We want the biaxial strain in the (001) plane at which SiGe (I-4m2) has a minimum direct gap of 0.57 eV, to within 0.01 eV. To find it we run PBEsol in VASP at several settings. Runs are possible only at -2.4, -1.6, -0.8 and 0 %.

We start at 0 % and get 0.47 eV. Because the first run already used an extreme setting and its value was too low, the search can only move in one direction. We tried -0.8 % next, which gives 0.50 eV. Drawing a straight line through the last two points puts the target near -2.67 %. So we go to -2.4 %, which gives 0.57 eV. This is within the tolerance, and the search is complete after three runs.

All runs from the steps above are gathered here in order of execution.

| strain (%) | minimum direct gap (eV) |
|---|---|
| 0 | 0.47 |
| -0.8 | 0.50 |
| -2.4 | 0.57 |